The aim is to find, among 12 crystals that contain cadmium, a crystal whose Debye temperature is 224.7 K to within 8.0 K. Candidates are calculated one after another using r2SCAN in the unnamed plane-wave code. For each candidate, the volume per atom has already been calculated. These values are as follows.

| candidate | structure | volume per atom (Å³) |
|---|---|---|
| AlCdBiTe | R3m | 33.572 |
| Cd6Se5S | R3 | 28.250 |
| Ti3CdC | Pm-3m | 15.055 |
| YCd4PO4 | P4/mmm | 16.428 |
| CdTe | wurtzite | 35.289 |
| ZnCdHgSe3 | P3m1 | 26.945 |
| ScCd | CsCl type | 21.844 |
| ZnCd3O4 | Pm-3m | 12.336 |
| ZnCdSn2As2P2 | P1 | 25.355 |
| CsCd4P3 | R-3m | 26.315 |
| Zn3CdO4 | P-43m | 12.800 |
| Mg2ZnCdO4 | Amm2 | 13.435 |

In earlier results for crystals that contain cadmium, the volume per atom and the Debye temperature mostly move in opposite directions, so that a larger volume per atom tends to accompany a lower Debye temperature. This informs the choice of candidate.

Calculation begins with CdTe, which gives 158.8 K. The result is too low, so a crystal with a smaller volume per atom is taken next: Cd6Se5S, with a volume per atom of 28.250 Å³. It gives 184.8 K. Drawing a straight line through the last two points gives a volume per atom of approximately 17.448 Å³. Among the candidates not yet calculated, YCd4PO4 (16.428 Å³) is nearest, and it gives 330.1 K. A linear estimate places the target at a volume per atom of about 25.004 Å³. The closest remaining choice, ZnCdSn2As2P2 with 25.355 Å³, returns 288.0 K. Being too high, the last result points to a larger volume per atom. ZnCdHgSe3, with 26.945 Å³, is calculated next and gives 185.7 K. The straight line through the two most recent results reaches the target near a volume per atom of 26.339 Å³. CsCd4P3, with 26.315 Å³, is the closest candidate left. Its result is 237.1 K. The search is concluded without success. On the evidence so far, and following the rule that directed the search, a volume per atom between 26.315 Å³ and 26.945 Å³ would be required. No candidate yet untried lies in that interval. The result nearest to it was 237.1 K, obtained for CsCd4P3.